Matching a prescribed mean nearest-neighbour distance within crystals of four elements

Among 11 crystals of four elements, one with a mean nearest-neighbour distance of 2.5706 Å within 0.0300 Å is sought. Candidates are calculated one after another using MACE-MPA-0 in MACE. The candidates and their previously known mean atomic mass are as follows.

\begin{tabular}{lr}
\hline
candidate & mean atomic mass (u) \\
\hline
SiGePb2O8 (Pmmm) & 53.6 \\
SrPtTeO6 (P312) & 56.3 \\
TiTa2Si4Ge2 (C2) & 74.2 \\
Ba2Li2Mg2O5 (P-3m1) & 37.9 \\
TiTaNb2C3 (R3m) & 64.4 \\
In5Sb2As2P (R3m) & 99.8 \\
Ce2AlRuO6 (I4/m) & 50.4 \\
BaCaNb2O6 (P4mm) & 45.9 \\
CdBiS2Br (C2/m) & 93.1 \\
Ba2CaPbO (P4/mmm) & 107.6 \\
SrCaIr3O8 (R3m) & 64.0 \\
\hline
\end{tabular}

Among crystals of four elements, a higher mean atomic mass has in earlier results mostly gone together with a larger mean nearest-neighbour distance, and the selection follows this relation.

The initial calculation, for TiTaNb2C3, yields 2.1779 Å. Since the result is too low, CdBiS2Br is chosen next for its higher mean atomic mass (93.1 u). Its calculation yields 2.6720 Å. A result above the target calls for a crystal with a lower mean atomic mass. The next candidate, TiTa2Si4Ge2 (74.2 u), gives 2.5840 Å. This crystal thus meets the target of 2.5706 Å within the tolerance and ends the search after three runs.